Among 8 crystals of space group I4mm that contain germanium, one is sought whose elastic constant C13 is 90.5 GPa, within 4.0 GPa. Each candidate is calculated in turn, using SevenNet-0 in SevenNet. The table below lists the mean nearest-neighbour distance of each candidate. These values come from earlier calculations.

```
candidate  mean nearest-neighbour distance (Å)
LaIn2SiGe                                2.815
W3MoSi7Ge                                2.618
MoSiGe                                   2.655
BaAl2AuGe                                2.759
BaAuSi2Ge                                2.735
WSiGe                                    2.659
VSiGe                                    2.609
BaIn2AuGe                                2.911
```

Among crystals of space group I4mm that contain germanium, the mean nearest-neighbour distance and the elastic constant C13 mostly move in opposite directions. So a larger mean nearest-neighbour distance points to a lower elastic constant C13. This guides the next choice.

The first calculation is for WSiGe. Its elastic constant C13 is 146.2 GPa. This is too high. So the next candidate should have a larger mean nearest-neighbour distance. It is BaAl2AuGe, with a mean nearest-neighbour distance of 2.759 Å. It gives 43.5 GPa. On a straight line through the last two points, the target lies at a mean nearest-neighbour distance of about 2.713 Å. BaAuSi2Ge, with 2.735 Å, is nearest among those left. Its result is 52.2 GPa. The wanted mean nearest-neighbour distance lies between 2.659 Å and 2.735 Å, judging by the results and the rule that guided the search. No untried candidate falls in this range. The search therefore ends here, after three runs. The closest value was 52.2 GPa, for BaAuSi2Ge.